Search over biaxial strain in the (0001) plane for a chosen mean nearest-neighbour distance of Zn3CdSeS3 (P3m1)

The mean nearest-neighbour distance of Zn3CdSeS3 (P3m1) was to be brought to 2.4142 Å, within 0.0010 Å, by choosing the biaxial strain in the (0001) plane. Each run used PET-OMat-S in UPET. Runs were possible only at 0, +1.5, +3 and +4.5 %.

At 0 %, the first run gave 2.4018 Å. The value so far was too low. Since stretching a crystal usually moves its atoms apart, the next run used +1.5 %, which gave 2.4138 Å. As this lay within the tolerance, the search stopped here, having used two runs.